## Finding a target formation energy among crystals of space group P-42m

The question was which of 13 crystals of space group P-42m had a formation energy of -0.957 eV/atom, within 0.100 eV/atom. It was answered by PBE calculations in the unnamed plane-wave code, one candidate after another. Values of the mean nearest-neighbour distance were available from earlier calculations for all candidates. They are collected in the table below.

```
candidate      mean nearest-neighbour distance (Å)
GeSnPb6                                      2.905
Li6WGeS8                                     2.314
ScAlIn2N4                                    2.018
NaCa2LaTi4O12                                2.065
NaAgO                                        2.108
Li6WSnS8                                     2.376
Si14GeSn                                     2.392
NaLaTi4Pb2O12                                2.098
ZrCoAs                                       2.552
ZnCd2Sb2P4                                   2.610
LiCuS                                        2.415
Li6WSiO8                                     1.840
Mg2ZnAs2P4                                   2.505
```

Candidates were chosen using a trend seen in earlier results for crystals of space group P-42m, where a larger mean nearest-neighbour distance mostly came with a higher formation energy. GeSnPb6 was taken as the first candidate. Its formation energy was 0.241 eV/atom. Since the value was too high, ZnCd2Sb2P4 was calculated next, as its mean nearest-neighbour distance of 2.610 Å was smaller. The result was 0.166 eV/atom. Being too high, this pointed to a crystal with a smaller mean nearest-neighbour distance. The choice was Li6WGeS8, with 2.314 Å, and it gave -0.914 eV/atom. The search ended here, since this crystal was the one being looked for.